Problem: determine the pressure that gives TiSi2 (Fddd) a volume per atom of 13.92 Å³ ± 0.02 Å³. Method: SevenNet-l3i5, as run in SevenNet 0.13.0. For this question, the available settings are 0, 1.5, 3 and 4.5 GPa only.

Starting at 0 GPa, the calculation gives 14.17 Å³.

Result so far: too high. Physical basis for the next step: pressure lowers the volume per atom. Next setting: 3 GPa, giving 13.91 Å³.

This agrees with the target of 13.92 Å³ to within the tolerance, which ends the search after two runs.

Linear interpolation between the runs places the exact value 13.92 Å³ at roughly 2.88 GPa.